The question is which of these 12 crystals that contain selenium has a Fermi velocity of 10.455 ×10⁵ m/s, within 0.300 ×10⁵ m/s. The Fermi velocity is calculated with LDA in Quantum ESPRESSO 7.5, one candidate at a time. The crystal structures were relaxed with r2SCAN beforehand, and these calculations use those geometries. The following list gives the mean atomic mass of each candidate, known in advance.

| candidate | structure | mean atomic mass (u) |
|---|---|---|
| Pt2SeS | P4/mmm | 125 |
| TiSe | NiAs type | 63 |
| CuSe | zinc blende | 71 |
| ZnPtTeSe | P4/mmm | 117 |
| PtGeTeSe | P4/mmm | 119 |
| ZnCuSe2 | R3m | 72 |
| GaAuSe2 | P-3m1 | 106 |
| Pt2SeO | P4/mmm | 121 |
| LiMoSe2 | R-3m | 65 |
| Cd2TeSe | P4/mmm | 108 |
| ZnSe | NiAs type | 72 |
| CdCuSe2 | R3m | 83 |

In earlier results for crystals that contain selenium, the mean atomic mass and the Fermi velocity mostly rise together. A higher mean atomic mass therefore points to a higher Fermi velocity, and that guides the choice.

The search begins with LiMoSe2, which gives 3.128 ×10⁵ m/s.

To bring the value up, the next candidate has a higher mean atomic mass: Pt2SeS (125 u). The result is 10.558 ×10⁵ m/s.

The search ends with Pt2SeS, whose value of 10.558 ×10⁵ m/s is within tolerance. It took two runs.